Among 10 films with (110) faces that contain oxygen, we look for one whose ionisation energy equals 6.20 eV within 0.20 eV. VASP 6.6.1 calculates the ionisation energy at the r2SCAN level for one candidate at a time.

We already know the mean nearest-neighbour distance of each candidate from earlier calculations, listed here.

| candidate | crystal structure | film | mean nearest-neighbour distance (Å) |
|---|---|---|---|
| BiVO4(110) | I4_1/amd | 5.2 Å | 1.7972 |
| YAsO4(110) | I4_1/amd | 7.5 Å | 1.7959 |
| LuPO4(110) | I4_1/amd | 9.6 Å | 1.6561 |
| LaSO(110) | Cmce | 10.9 Å | 2.2162 |
| Ta2O5(110) | C2/c | 9.1 Å | 1.8881 |
| LiInO2(110) | I4_1/amd | 9.2 Å | 1.9975 |
| Zn2CdO3(110) | Cmc2_1 | 10.1 Å | 1.9722 |
| TiO2(110) | I4_1/amd | 4.0 Å | 1.8290 |
| BaO2(110) | I4/mmm | 10.7 Å | 1.8895 |
| PaYO4(110) | I4_1/amd | 3.8 Å | 2.1511 |

Within films with (110) faces that contain oxygen, a larger mean nearest-neighbour distance mostly means a lower ionisation energy, as earlier results show. This trend steers the selection.

The first calculation, for BiVO4(110), returns an ionisation energy of 8.03 eV. The result exceeds the target. We move to a larger mean nearest-neighbour distance and take LiInO2(110) (1.9975 Å), which yields 5.64 eV. From the last two results, a linear estimate gives a mean nearest-neighbour distance of about 1.9506 Å. The closest candidate left is Zn2CdO3(110) (1.9722 Å), which gives 5.81 eV. That is too low, so the next candidate has a smaller mean nearest-neighbour distance: BaO2(110), at 1.8895 Å. It gives 3.34 eV. Against expectation, BaO2(110) shifts the result away from the target. We conclude that mean nearest-neighbour distance alone does not control it and continue. To raise the value, we pick a crystal with a smaller mean nearest-neighbour distance, TiO2(110) at 1.8290 Å. It gives 6.29 eV. That result matches the target within the tolerance, and this crystal is the one the search looks for.